The workflow calculates the electronic permittivity of 12 crystals that contain tantalum, one at a time. It stops when a result lies within 0.08 of 5.84. The calculations use PBE in VASP. The following table lists the minimum direct gap of each candidate. These values come from earlier calculations.

\begin{tabular}{lr}
\hline
candidate & minimum direct gap (eV) \\
\hline
LiTaN2 (R-3m) & 1.876 \\
NaTaO3 (cubic perovskite) & 3.016 \\
KLiTa2O6 (Cmmm) & 2.291 \\
Sr2Ta2O7 (Fd-3m) & 1.638 \\
LuTaO4 (I-4m2) & 3.012 \\
LaTi2TaO8 (I-4m2) & 2.619 \\
TaInO4 (Cmmm) & 2.403 \\
KTaO3 (Amm2) & 2.830 \\
YTaO4 (P2/c) & 4.384 \\
RbTaO3 (R3m) & 3.171 \\
TaCu3Se2S2 (Cmm2) & 2.151 \\
Sr2TaAlO6 (Fm-3m) & 3.598 \\
\hline
\end{tabular}

Earlier results for crystals that contain tantalum show that those with a larger minimum direct gap mostly have a lower electronic permittivity. This guides the choice of candidates.

The search starts with TaInO4. The result is 5.01. This result is too low. The next candidate therefore has a smaller minimum direct gap. It is LiTaN2, with a minimum direct gap of 1.876 eV. Its result is 8.54. The linear estimate through the last two points is a minimum direct gap of about 2.279 eV. No remaining candidate matches it exactly. KLiTa2O6 is nearest, at 2.291 eV, and gives 5.38. Fitting a straight line to the last two results gives a minimum direct gap of about 2.231 eV. Of the candidates left, TaCu3Se2S2 is closest, with 2.151 eV. It yields 6.43. The interval for the wanted minimum direct gap is now bounded by 2.151 eV and 2.291 eV. This interval follows from the results so far and the search rule. No untried candidate lies inside it, so the search ends here. In total, four runs were made. The nearest value came from KLiTa2O6, at 5.38.